Target: a mean nearest-neighbour distance of 2.544 Å, within 0.030 Å, for one of 9 crystals that contain germanium. Calculations are done one at a time with optPBE-vdW in VASP.

Known mean atomic masses of the candidates:

```
candidate          mean atomic mass (u)
NiGe (Pnma)                          66
ScGe2BiTe5 (P3m1)                   115
Cu2HgGeS4 (I-42m)                    66
CdGeN2 (R-3m)                        53
Ru2SiGe (P3m1)                       76
ScGe2BiSe5 (R3m)                     88
TiPtSiGe (Pmn2_1)                    86
Al2Co4Si3Ge (Cm)                     45
CdGeO3 (R-3)                         47
```

Among crystals that contain germanium, a higher mean atomic mass mostly goes with a larger mean nearest-neighbour distance, according to earlier results. The choice follows this.

1. Starting with Cu2HgGeS4, the mean nearest-neighbour distance comes out at 2.345 Å.
2. To bring the value up, Ru2SiGe is chosen (mean atomic mass 76 u, higher). Result: 2.556 Å.

That matches. Search done after two runs.